Which of the films that contain magnesium has the wanted electron affinity?

Which of 8 films that contain magnesium has an electron affinity of 1.3 eV, within 0.1 eV? I calculate the electron affinity with HSE06@PBE in GPAW, one candidate at a time. All structures come from an earlier relaxation with PBEsol. I start from the band gap of each candidate, known from earlier calculations:

```
candidate,crystal structure,film,band gap (eV)
CaMgO2(10-10),R-3m,5.5 Å,3.726
MgZnSe2(11-20),P3m1,6.1 Å,3.464
MgO(11-20),P6_3/mmc,7.0 Å,4.591
MgCdTeS(11-20),P3m1,8.6 Å,2.693
MgGe3SnO8(100),–,"10 Å, Sn at the surface",4.557
MgZn2CdS4(11-20),P3m1,7.8 Å,3.517
Mg2SeS(11-20),R-3m,3.8 Å,2.829
MgZr2O5(001),Cmcm,10.4 Å,5.322
```

Earlier results for films that contain magnesium show that those with a larger band gap mostly have a smaller electron affinity. I use this to guide my choice.

My first calculation is for MgGe3SnO8(100), and it gives 2.3 eV. That is too high, so I turn to a crystal with a larger band gap: MgZr2O5(001), whose band gap is 5.322 eV. It gives 1.3 eV. This crystal meets the requirement, so no further candidates need to be checked.